The aim is to find the pressure at which the lattice parameter a of ZrTiSe4 (P-4m2) equals 4.4820 Å to within 0.0020 Å. I use PBEsol calculations carried out with the unnamed code. Only the settings 0, 0.5, 1 and 2 GPa could be computed, so the answer has to be chosen from among them.

The initial run at 0 GPa gives a value of 4.4986 Å. At this point my result was too high. It is known that pressure usually shortens the lattice parameters, so the next setting I chose was 1 GPa, and it yielded 4.4830 Å. The result agrees with 4.4820 Å within the tolerance, which concluded the search. In total I made two runs.